# Matching a required surface energy within a set of films with (11-20) faces that contain phosphorus

Among 8 films with (11-20) faces that contain phosphorus, a crystal with a surface energy of 0.38 J/m², within 0.01 J/m², was sought. Candidates were calculated one after another using CHGNet 0.3.0 in the chgnet package. Earlier calculations had already given mean nearest-neighbour distance for every candidate. These values are listed below.

| candidate | crystal structure | film | mean nearest-neighbour distance (Å) |
|---|---|---|---|
| Al2In2P3N(11-20) | P3m1 | 9.6 Å | 2.2889 |
| GaInP2(11-20) | R3m | 4.0 Å | 2.3558 |
| Ga2PN(11-20) | P3m1 | 7.1 Å | 2.0392 |
| AlInP2(11-20) | R3m | 4.0 Å | 2.3754 |
| AlGaSbP(11-20) | P3m1 | 8.2 Å | 2.4250 |
| GaAlP2(11-20) | P3m1 | 11.5 Å | 2.3563 |
| MoP(11-20) | WC type | 8.0 Å | 2.4346 |
| Al5As3P2(11-20) | R3m | 4.0 Å | 2.3801 |

The choice was guided by earlier results for films with (11-20) faces that contain phosphorus: in most of them, a larger mean nearest-neighbour distance came with a higher surface energy.

The search began with Al5As3P2(11-20), whose surface energy came out as 0.49 J/m². The result was above the target, so the next candidate had a smaller mean nearest-neighbour distance. This was GaInP2(11-20) (2.3558 Å), which gave 0.27 J/m². A straight line through the last two results put the target at a mean nearest-neighbour distance of about 2.3679 Å. Of the remaining candidates, AlInP2(11-20) came nearest, with 2.3754 Å, and it gave 0.39 J/m². With a result within the tolerance around the target of 0.38 J/m², this crystal was taken as the match after three runs.